## Finding the biaxial strain in the (0001) plane that gives Zr3Ge3N8 (R3) a target band gap

Which biaxial strain in the (0001) plane brings the band gap of Zr3Ge3N8 (R3) to 0.97 eV, within 0.01 eV? The answer is sought with WC in SIESTA 5.4.2. The geometries come from an earlier relaxation with PBE. Calculations are available only at the following settings: 0, +0.8, +1.6 and +2.4 %.

At 0 %, the result is 1.04 eV. Starting at an extreme setting gave a value above the target. The remaining candidates therefore all lie on one side, and +1.6 % is tried next. The result is 0.91 eV. Drawing a straight line through the last two results puts the target near +0.86 %. At the nearest setting, +0.8 %, the result is 0.97 eV. With this value inside the tolerance, no further runs are needed.

The runs described above are gathered here, with the earliest first.

| strain (%) | band gap (eV) |
|---|---|
| 0 | 1.04 |
| 1.6 | 0.91 |
| 0.8 | 0.97 |